Goal: find, among 9 crystals of three elements, one with an electronic permittivity of 3.07 (±0.10). Each candidate is calculated in turn with r2SCAN+D3(BJ)-ATM in the unnamed code. Previous calculations provide the band gap for each candidate, listed below.

\begin{tabular}{lrr}
\hline
candidate & structure & band gap (eV) \\
\hline
Zn3BeS4 & P-43m & 3.45 \\
MgGeO3 & Cmcm & 3.75 \\
LiTaO3 & R3c & 4.39 \\
ZnSnO3 & R-3 & 2.24 \\
Na3LiH4 & Pm-3m & 4.15 \\
GeSnS4 & I4\_1/a & 1.41 \\
CaCO3 & R-3c & 5.81 \\
K5CuSb2 & R-3m & 1.38 \\
WMoS4 & P-6m2 & 0.99 \\
\hline
\end{tabular}

Among crystals of three elements, those with a larger band gap have mostly had a lower electronic permittivity in earlier results. That guides which candidate to try.

First candidate ZnSnO3, result 4.24.

Since the value is too high, the next candidate is MgGeO3, whose band gap is larger (3.75 eV). Result: 3.64.

Too high. A larger band gap should help, so Na3LiH4 (4.15 eV) comes next and yields 3.02.

This crystal fits, so the search stops.